Among 14 crystals that contain oxygen, we want one whose Young's modulus comes to 289 GPa, within 7 GPa. The calculations use MACE-MPA-0 in MACE 0.3.16, one candidate at a time. Each candidate's volume per atom is known from earlier calculations, as shown in this table:

| candidate | structure | volume per atom (Å³) |
|---|---|---|
| CaNbSO2 | P4/mmm | 16.115 |
| Zn4Si3GeO12 | R3 | 9.038 |
| Hf2GeSnO8 | Cmmm | 11.921 |
| La2TaNbO8 | P2 | 14.096 |
| YAlGaInO6 | R3 | 11.118 |
| CrCoO3 | R32 | 9.718 |
| Sn3CO8 | C2 | 12.912 |
| Y3TiO6 | P-62m | 17.616 |
| Ni2CuTeO6 | R3 | 10.822 |
| AlGaAg2O4 | P-3m1 | 12.016 |
| Sc2InCuO4 | P-6m2 | 13.820 |
| AlIn5Ag6O12 | P-31m | 14.732 |
| WMoTe2O12 | P4/mmm | 14.091 |
| ZrNb3O8 | Pmmm | 12.519 |

We can use a trend seen in earlier results for crystals that contain oxygen. Those with a larger volume per atom mostly have a lower Young's modulus, which tells us where to look.

1. Our first candidate, AlIn5Ag6O12, gives 98 GPa.
2. The value is below the target. We move to a smaller volume per atom and pick Zn4Si3GeO12, with 9.038 Å³, which gives 293 GPa.

So this is the crystal we were looking for, and the search stops here after two runs.